At which share of Ti replaced by Ta does the lattice parameter b of TiSi (Cmmm) come to 4.419 Å, within 0.020 Å? I answered this with PW91 calculations in SIESTA. Runs can be done at 0, 25, 50, 75 and 100 % and at no other setting.

I began with a run at 50 % and got 4.555 Å. The value is too high, and one run alone does not show the direction. A second run at 0 % gave 4.221 Å.

A linear estimate from the last two runs points to about 30 %. I used 25 %, the closest available setting, and it gave 4.425 Å. Since this lies within the tolerance, no further runs were needed. The search took three runs in total.